At which share of Se replaced by Te does GeSe (single layer) have a lattice parameter a of 4.193 Å? Tolerance 0.010 Å. Runs use PBE in VASP 6.6.1. Settings are limited to 0, 25, 50, 75 and 100 %. Other values cannot be run.

Initial setting 0 %. Got 3.975 Å. The first run used the setting at one end of the range. Its value was too low. Only settings on one side are left, so 25 % is next. It gives 4.049 Å. By a straight line through the last two points, the target lies at about 74 %. The run at 75 %, the closest setting available, gives 4.197 Å. Close enough to 4.193 Å. Search done after three runs.

Table of runs, in order:

```json
[
  {"share replaced (%)": 0, "a (Å)": 3.975},
  {"share replaced (%)": 25, "a (Å)": 4.049},
  {"share replaced (%)": 75, "a (Å)": 4.197}
]
```